At which biaxial strain in the (001) plane does the volume per atom of ZrNi (Cmcm) reach 15.85 Å³, within 0.02 Å³? We answer this with PBEsol calculations in VASP. Only -2.4, -1.6, -0.8 and 0 % are available as settings for the runs.

At -0.8 %, the first calculation yields 16.05 Å³.

With the value too high, we turn to -2.4 %, because stretching a crystal usually gives it more volume. This run gives 15.85 Å³.

This meets the target of 15.85 Å³ within the tolerance, which ends the search after two runs.